Which of these 12 films with (110) faces has a band gap of 2.6 eV, within 0.2 eV? We calculate the band gap one candidate at a time with r2SCAN+rVV10 in the unnamed plane-wave code.

The table below collects the mean nearest-neighbour distance of each candidate, taken from earlier calculations.

| candidate | crystal structure | film | mean nearest-neighbour distance (Å) |
|---|---|---|---|
| Cs2SiF6(110) | Fm-3m | 12.5 Å | 1.9976 |
| PbS(110) | rock salt | 6.3 Å | 2.8928 |
| NaGe2N3(110) | Cmc2_1 | 15.1 Å | 1.8963 |
| PbSe(110) | rock salt | 8.8 Å | 2.8517 |
| TiNiGe(110) | half-Heusler | 11.9 Å | 2.3802 |
| Cu4SeO(110) | P-43m | 6.6 Å | 1.9432 |
| NiSi(110) | Pnma | 8.4 Å | 2.2071 |
| TiO2(110) | Pbcn | 7.0 Å | 1.8248 |
| Mn2As2O7(110) | C2/m | 10.4 Å | 1.7580 |
| SiGeO4(110) | I4_1md | 4.3 Å | 1.7313 |
| Ta3WMo2(110) | P4/mmm | 9.0 Å | 2.7273 |
| Cs2PtI2Br4(110) | – | 8 Å, I at the surface | 2.7959 |

For films with (110) faces, past results suggest that a smaller band gap usually comes with a larger mean nearest-neighbour distance. We pick candidates with that in mind.

The first candidate is Cu4SeO(110), and it gives 0.7 eV. The result is below the target, so the next pick has a smaller mean nearest-neighbour distance. That is SiGeO4(110), with 1.7313 Å, and it gives 4.0 eV. From the last two points, a straight line suggests a mean nearest-neighbour distance of about 1.8212 Å. We picked TiO2(110), the closest remaining candidate at 1.8248 Å, and got 3.3 eV. The straight line through the last two results reaches the target at a mean nearest-neighbour distance of about 1.9183 Å, so NaGe2N3(110), with 1.8963 Å, is next. It comes out at 2.6 eV. That matches the target of 2.6 eV, so this crystal is our answer and the search is done.